# Finding the strain along [1-100] under uniaxial stress for a target mean nearest-neighbour distance in Bi2Te2Se (R-3m)

The goal is a mean nearest-neighbour distance of 3.0384 Å for Bi2Te2Se (R-3m), within 0.0005 Å. The setting varied is the strain along [1-100] under uniaxial stress. Calculations use LDA in CP2K 2026.2. Runs are possible only at the following settings: -1.5, -0.75, 0, +0.75 and +1.5 %.

A first calculation is made at 0 %. It returns 3.0364 Å.

The value so far is too low. Since stretching a crystal usually moves its atoms apart, the next setting is taken from the side this points to. That setting is +1.5 %. It gives 3.0387 Å.

This meets the tolerance. The workflow ends the search.